**Screening crystals of space group I4/mmm for a chosen value of mean nearest-neighbour distance**

Among 10 crystals of space group I4/mmm, we look for one whose mean nearest-neighbour distance is 2.548 Å, allowing 0.020 Å. Each candidate's mean nearest-neighbour distance is calculated in turn using SevenNet-l3i5 in SevenNet 0.13.0.

For each candidate, the mean atomic mass is known in advance, as the following table shows.

```
candidate	mean atomic mass (u)
HfCo2Si2	70.5
MgSc2O4	25.5
NbNi3	67.2
Sr2AlO4	38.0
LaMn2Si2	61.0
Sr2SiO4	38.2
SiGe2SnPb8	162.5
Co2NiSi6	38.3
La2AsO2	76.9
TiTa2V2C5	57.2
```

For crystals of space group I4/mmm, earlier results indicate that the mean atomic mass and the mean nearest-neighbour distance mostly rise together, with a higher mean atomic mass going with a larger mean nearest-neighbour distance. We let this guide the search.

1. The search starts with NbNi3, for which the result is 2.576 Å.
2. The value is too high. A lower mean atomic mass should help, so we take LaMn2Si2, whose mean atomic mass is 61.0 u, and obtain 2.537 Å.

This crystal satisfies the target of 2.548 Å, which ends the search.